Among 12 crystals of space group P3m1, one with a volume per atom of 18.4 Å³ to within 0.5 Å³ is sought. Each candidate in turn is calculated with PBE+D3(BJ) in VASP 6.6.1. Below, each candidate is listed with its mean atomic mass, which is already known.

```
candidate   mean atomic mass (u)
HfTiS4                      59.1
Bi2TeSe                    156.1
Mo2TeSe2S                   84.9
HfTeSe                     128.4
TaW3Se6S2                  105.9
HfMoTeSe3                  106.5
Nb2W2Se5S3                  87.0
NbMoSeS3                    60.7
AgAuI2                     139.7
LiSbO2                      40.2
Sb2Te2S                    106.2
Mo4TeSe4S3                  77.0
```

The choice of candidates rests on earlier results for crystals of space group P3m1: in these, a higher mean atomic mass usually comes with a larger volume per atom.

For HfTeSe, the first candidate, the calculated volume per atom is 26.5 Å³. The result is too high. The next candidate therefore has a lower mean atomic mass: Mo4TeSe4S3, at 77.0 u, which gives 19.2 Å³. The last two results, joined by a straight line, point to a mean atomic mass of about 71.4 u. The next candidate is NbMoSeS3, whose mean atomic mass of 60.7 u comes closest, and it gives 18.5 Å³. This crystal is therefore the one sought, and the search ends.